The question was which of 13 crystals of three elements has a maximum zone-centre phonon frequency without LO shift of 560.43 cm⁻¹, within 30.00 cm⁻¹. I calculated the maximum zone-centre phonon frequency without LO shift one candidate at a time with SevenNet-0 in SevenNet. For each candidate, the volume per atom is known from previous calculations:

| candidate | structure | volume per atom (Å³) |
|---|---|---|
| Li3TaO4 | I4/mmm | 9.32 |
| TaMo3C4 | Pm-3m | 10.70 |
| SrVBi2 | I4/mmm | 29.93 |
| La3ScIn4 | I4mm | 29.16 |
| Ag2SiF6 | Fm-3m | 13.64 |
| CoNiCu2 | Imm2 | 11.30 |
| NbAlO4 | Imm2 | 17.24 |
| Ge2SeS | R-3m | 21.70 |
| Ca3ZnSe4 | Pm-3m | 24.82 |
| MgTa2O6 | Cmmm | 11.79 |
| Co3Ag5Ru2 | P-6m2 | 15.18 |
| LiNiF4 | Cmmm | 10.67 |
| Mg6As3P | R-3m | 23.58 |

For crystals of three elements, previous results suggest that the volume per atom and the maximum zone-centre phonon frequency without LO shift mostly move in opposite directions. Candidates with a larger volume per atom should therefore have a lower maximum zone-centre phonon frequency without LO shift, and I chose on that basis.

The first candidate was MgTa2O6, and its maximum zone-centre phonon frequency without LO shift came out as 842.33 cm⁻¹.

Too high, so I picked Ge2SeS, whose volume per atom of 21.70 Å³ is larger. Its result was 164.17 cm⁻¹.

A straight line through the last two results puts the target at a volume per atom of about 15.91 Å³. Of the candidates left, Co3Ag5Ru2 comes nearest (15.18 Å³), and it gave 309.21 cm⁻¹.

The value was below the target. Going to a smaller volume per atom meant Ag2SiF6, at 13.64 Å³, which gave 684.49 cm⁻¹.

Unfortunately, the search ended without finding it. What the results and the search rule point to is a volume per atom between 13.64 Å³ and 15.18 Å³, and there is no untested candidate left in that range. The closest value was that of Ag2SiF6, at 684.49 cm⁻¹.